To find the strain along [1-100] under uniaxial stress at which the volume per atom of Al5Ga2As5P2 (R3m) comes to 22.53 Å³ (within 0.03 Å³), I ran PBE calculations in VASP. As for the grid, it covers -4.5, -3, -1.5 and 0 % and nothing in between, since no other settings could be run.

First try: 0 %, which gives 22.79 Å³. Here the physics helps: stretching a crystal usually gives it more volume. With the current value too high, the search moves to -3 %, giving 22.44 Å³. At -1.5 %, between -3 % and 0 %, where the target must lie, the result is 22.61 Å³. The search ends without a match. Results for -3 % and -1.5 % bracket 22.53 Å³, yet both miss the tolerance. Of the two, -1.5 % is closer (22.61 Å³). A linear estimate puts the target at about -2.2 %.